### Finding the shear strain between [001] and [110] that gives MgO (rock salt) the wanted minimum direct gap

I looked for the shear strain between [001] and [110] that brings the minimum direct gap of MgO (rock salt) to 7.062 eV, within 0.010 eV, using TASK in VASP. Before these calculations, the structures had been relaxed with HSE06, which is another method. Keep in mind that runs are only possible at 0, +1.8, +3.6 and +5.4 %, so the answer has to be one of those settings.

The first setting tried is 0 %, which gives 7.312 eV.

Since the first run used an extreme setting and its value was too high, the search can only move one way from there. The next run, with +1.8 %, gave 7.236 eV.

From the last two runs, a linear estimate gives about +5.9 %. The next run is at +5.4 %, the closest setting available, and it gives 7.064 eV.

This one is inside the tolerance, which ends the search.